You want to know what share of Ge replaced by Si brings the lattice parameter a of TiPtGe (half-Heusler) to 5.9158 Å, give or take 0.0040 Å. I find out with PBEsol in VASP 6.6.1. I can run the calculations at 0, 25, 50, 75 and 100 % and at no other settings.

Starting at 50 %, I get a value of 5.8787 Å. That is too low, and one run does not tell me which way to go, so I make a second run at 25 %. It gives 5.8985 Å.

Drawing a straight line through the last two results, I expect the target near 3 %. I run the nearest available setting, 0 %, and get 5.9184 Å. This lies within the tolerance, so I stop the search.

The table below lists all the runs I describe above, in the order I ran them.

| share replaced (%) | a (Å) |
|---|---|
| 50 | 5.8787 |
| 25 | 5.8985 |
| 0 | 5.9184 |